# Picking a crystal from crystals that contain molybdenum by its volume per atom

Target: a volume per atom of 16.2 Å³, with a tolerance of 0.2 Å³. Candidates: 12 crystals that contain molybdenum. Each is calculated in turn with PET-OMat-S in UPET.

Below, each candidate appears with its mean atomic mass, which is already known.

```
candidate,mean atomic mass (u)
Hf2WMoN4 (C2/m),86.6
NbMo (CsCl type),94.4
TiNiMo2Ge8 (Pm),73.3
InMo7 (Im-3m),98.3
HfMoSi (Pnma),100.8
Nb2W4Mo (Fmm2),145.3
Hf2Fe8WMo (P3m1),90.3
NbMo2 (P4/mmm),94.9
NiMoSi (half-Heusler),60.9
Mo2N (R-3m),68.6
Nb2MoSi5Ge (Cm),55.0
W3MoO12 (R-3),52.5
```

For crystals that contain molybdenum, earlier results show that the volume per atom is mostly larger where the mean atomic mass is higher. We let this guide the search.

The calculation for Nb2W4Mo, our first candidate, gives a volume per atom of 16.6 Å³. The last value is too high. A lower mean atomic mass points to HfMoSi, at 100.8 u, which gives 16.6 Å³. That result is too high, so a crystal with a lower mean atomic mass comes next: NbMo2, whose mean atomic mass is 94.9 u. It gives 16.5 Å³. The linear estimate from the last two results points to a mean atomic mass near 77.2 u. The nearest remaining crystal is TiNiMo2Ge8 (73.3 u), which gives 16.2 Å³. That matches the target within the tolerance. This crystal is the one we were looking for.